Which biaxial strain in the (001) plane gives YCrO3 (Pnma) a density of 5.423 g/cm³, to within 0.010 g/cm³? We find out by calculating with PET-OMat-S in UPET. Here the calculations cover -1.5, 0, +1.5 and +3 % and no other settings.

We begin with 0 %, which gives 5.513 g/cm³. Right now we are too high. Here the physics helps: stretching a crystal usually lowers its density. That points us to +1.5 %, which gives 5.421 g/cm³. We are within the tolerance now, so we can stop. In total it takes two runs.